Finding the pressure that gives In3Ag3Sn2 (Pmm2) a chosen mean nearest-neighbour distance

Using PET-OMAD-S in UPET 0.3.1, we search for the pressure that gives In3Ag3Sn2 (Pmm2) a mean nearest-neighbour distance of 2.8690 Å, within 0.0010 Å. The choice is limited to 0, 1, 2 and 4 GPa, because runs were possible only at these settings.

Starting at 0 GPa gives a value of 2.8850 Å.

Up to this point the value was too high. It is known that pressure usually brings the atoms closer together, so the search moved to 2 GPa and obtained 2.8688 Å.

The difference from the target is within the tolerance, and the search was complete after two runs.